**Dependence of the volume per atom of Nb3V3As2 (R32) on strain along [11-20] under uniaxial stress**

The aim is to find the strain along [11-20] under uniaxial stress at which the volume per atom of Nb3V3As2 (R32) reaches 15.244 Å³, within 0.007 Å³. This is determined by calculations with PBE in GPAW. Calculations are available only at -0.8, 0, +0.8 and +1.6 %.

The first setting tested was 0 %, giving 15.199 Å³.

As the result is too low and stretching a crystal usually gives it more volume, the search was moved accordingly. With +1.6 %, 15.297 Å³ was obtained.

From a straight line through the last two points, the target is expected at approximately +0.73 %, so the nearest available setting, +0.8 %, was used next, giving 15.248 Å³.

With this result inside the tolerance, the search was concluded after three runs.

The sequence of runs is reproduced in the table that follows.

| strain (%) | volume per atom (Å³) |
|---|---|
| 0 | 15.199 |
| 1.6 | 15.297 |
| 0.8 | 15.248 |